### Searching crystals of space group Cmmm that contain oxygen for a crystal with a given longitudinal speed of sound

Target: a longitudinal speed of sound of 5.51 km/s, within 0.20 km/s, among 9 crystals of space group Cmmm that contain oxygen. Each candidate is calculated with SevenNet-0 in SevenNet 0.13.0, one after the other.

The following table lists the volume per atom for each candidate, taken from earlier calculations.

\begin{tabular}{lr}
\hline
candidate & volume per atom (Å³) \\
\hline
TiGeO4 & 10.25 \\
ZrGeO4 & 11.50 \\
HfGeO4 & 11.20 \\
Bi4TeSeO4 & 19.92 \\
IrRuO4 & 10.90 \\
Cr2SO9 & 11.92 \\
Nb3VO8 & 12.15 \\
HfSnO4 & 12.65 \\
Ba2Br2O & 31.78 \\
\hline
\end{tabular}

Earlier results for crystals of space group Cmmm that contain oxygen show that those with a larger volume per atom mostly have a lower longitudinal speed of sound. The search uses this to choose the next candidate.

1. The first candidate is Ba2Br2O, with a longitudinal speed of sound of 3.17 km/s.
2. Too low. The next candidate, Bi4TeSeO4, has a smaller volume per atom of 19.92 Å³ and gives 3.45 km/s.
3. Since the value is below the target, a crystal with a smaller volume per atom is chosen next. This is Nb3VO8, at 12.15 Å³, and it gives 7.07 km/s.
4. To lower the result, the search moves to a larger volume per atom, choosing HfSnO4 (12.65 Å³). Its result is 6.11 km/s.

The search ends without a match. Based on the results so far and the rule that guided the search, the wanted crystal should have a volume per atom between 12.65 Å³ and 19.92 Å³, but none of the untried candidates falls in this range. The closest result came from HfSnO4, with 6.11 km/s.